This example shows how to search for the biaxial strain in the (0001) plane that brings the minimum direct gap of GaInSeS (P3m1) to 0.83 eV, within 0.04 eV. Each run is a PW91 calculation in GPAW. These calculations start from crystal structures that had been relaxed with another method, namely PBE+D3(BJ). We are limited to a fixed set of settings here, namely -2.4, -1.2, 0, +1.2 and +2.4 %, so no other values can be chosen.

At 0 %, the first run comes out at 0.64 eV. We are below the target, and we cannot tell from one result which way to go. A run at +2.4 % gives 0.27 eV. If we draw a straight line through the last two results, it meets the target at roughly -1.2 %. We therefore run at -1.2 %, the closest available setting, and get 0.85 eV. That falls within the tolerance, and the search is complete.

The table below lists every run described above, in the order in which they were carried out.

```
strain (%)  minimum direct gap (eV)
0                              0.64
2.4                            0.27
-1.2                           0.85
```